We looked for the biaxial strain in the (001) plane that brings the mean nearest-neighbour distance of Cd2SeS (P-4m2) to 2.5446 Å (tolerance 0.0007 Å), calculating with PBEsol in GPAW. We can carry out calculations at -2.4, -1.6, -0.8 and 0 %, and at no other settings.

At 0 % the result is 2.5536 Å. At this stage the value is too high. Given that stretching a crystal usually moves its atoms apart, the next setting is -0.8 %, at 2.5498 Å. Drawing a straight line through the last two results suggests about -1.89 %. The nearest setting we can use is -1.6 %, giving 2.5460 Å. The result moved towards the target without reaching it. Going further, to -2.4 %, gives 2.5423 Å. Neither -2.4 % nor -1.6 % gets within the tolerance of the target, although 2.5446 Å lies between their results and the two settings are neighbours. The nearer is -1.6 %, giving 2.5460 Å. Interpolating linearly gives about -1.90 %.

The full sequence of runs is set out below in the order in which they were made.

| strain (%) | mean nearest-neighbour distance (Å) |
|---|---|
| 0 | 2.5536 |
| -0.8 | 2.5498 |
| -1.6 | 2.5460 |
| -2.4 | 2.5423 |